# Selection of crystals of space group I4_1md by density

The aim was to find which of 15 crystals of space group I4_1md had a density of 6.519 g/cm³, within 0.100 g/cm³. The density was calculated for one candidate at a time with MACE-MPA-0+D3(BJ) in MACE 0.3.16.

The table below gives the known mean atomic mass of each candidate.

| candidate | mean atomic mass (u) |
|---|---|
| Bi2TeS2 | 122 |
| ZrSnO4 | 46 |
| TaAlO4 | 45 |
| NbN | 53 |
| YAgSeO | 73 |
| HfTiO4 | 48 |
| GdAgSeO | 90 |
| SiGeO4 | 27 |
| ZrSiO4 | 31 |
| TiSiO4 | 23 |
| ScAgSeO | 62 |
| NbP | 62 |
| NbAs | 84 |
| LuAgSeO | 94 |
| HfSiO4 | 45 |

Earlier results for crystals of space group I4_1md showed that those with a higher mean atomic mass mostly had a higher density. This guided the choice of candidates. The first calculation, for ZrSnO4, gave a density of 5.893 g/cm³. The value fell short of the target, so the search moved to a higher mean atomic mass, taking ScAgSeO (62 u). It gave 5.970 g/cm³. To raise the value, a higher mean atomic mass was needed. YAgSeO, with a mean atomic mass of 73 u, came next and gave 6.450 g/cm³. This was the crystal that had been looked for, and the search ended after three runs.